The aim was to find the biaxial strain in the (001) plane for which the volume per atom of Pt2NCl (P-4m2) equals 15.087 Å³ to within 0.020 Å³. To this end, PBEsol calculations were run with SIESTA 5.4.2. Only the settings -1.6, -0.8, 0, +0.8 and +1.6 % can be used for the runs.

Initially, −1.6 % was used, and 14.842 Å³ was obtained. A value that is too low has been obtained up to this point. Since stretching a crystal usually gives it more volume, the setting 0 % is selected next, and the result is 15.092 Å³.

This lies within the tolerance, and the search is ended. An exact value of 15.087 Å³ would, by interpolation between the runs, correspond to about −0.032 %.